### Tuning the volume per atom of TiSiGe (C2/c) by strain along [100] under uniaxial stress

At what strain along [100] under uniaxial stress does the volume per atom of TiSiGe (C2/c) come to 14.763 Å³, within 0.010 Å³? Calculations with PET-OMAD-S in UPET 0.3.1 will settle this. We should keep in mind that runs can only be made at the following settings: 0, +0.5, +1 and +1.5 %.

At +1 %, the starting point, the result is 14.733 Å³.

The value so far is too low. Since stretching a crystal usually gives it more volume, the next setting should lie on the side this indicates, and so we take +1.5 %, which gives 14.787 Å³.

Between the neighbouring settings +1 % and +1.5 % the result passes the target of 14.763 Å³, yet neither run falls within the tolerance. The best we have is +1.5 %, which gives 14.787 Å³. If we interpolate linearly, the target corresponds to about +1.28 %.